# Status of the search among crystals that contain iodine for a wanted band gap

I have 10 crystals that contain iodine to choose from, and I want one with a band gap of 1.96 eV within 0.10 eV. I compute the band gap for one candidate at a time, with HSE06+D3(BJ) in VASP. For the structures I used geometries previously relaxed with PBE.

For every candidate I already have the mean atomic mass, given in this table.

```
candidate,structure,mean atomic mass (u)
AgI,wurtzite,117
LiI,wurtzite,67
NaI,rock salt,75
AuI,wurtzite,162
Cs4SnPb3I12,I4/m,140
CuI,wurtzite,95
Cs4Sn3PbI12,I4/m,131
SrIBr,P4/nmm,98
CuI,zinc blende,95
Cu5AgI6,Pm,99
```

I used a trend from earlier results for crystals that contain iodine. Those with a higher mean atomic mass mostly have a smaller band gap.

Starting with SrIBr, I get 4.06 eV for the band gap. Above target, so the next candidate is Cs4SnPb3I12, with a higher mean atomic mass of 140 u. It gives 1.95 eV. This crystal is the one that matches the target of 1.96 eV, so the search is complete.